At which biaxial strain in the (0001) plane does the minimum optical phonon frequency of Ir (hcp) reach 56.6 cm⁻¹, within 0.8 cm⁻¹? Calculations with SevenNet-0 in SevenNet 0.13.0 answer this. Runs can only be done at -3, -2, -1 and 0 %. Nothing in between is available.

Starting at 0 %, the calculation returns 68.7 cm⁻¹. With the first run at an extreme setting giving too high a value, there was only one way to go, and -2 % was run next, giving 56.4 cm⁻¹. This meets the tolerance, which ends the search after two runs. For exactly 56.6 cm⁻¹, interpolation between the runs suggests about -1.97 %.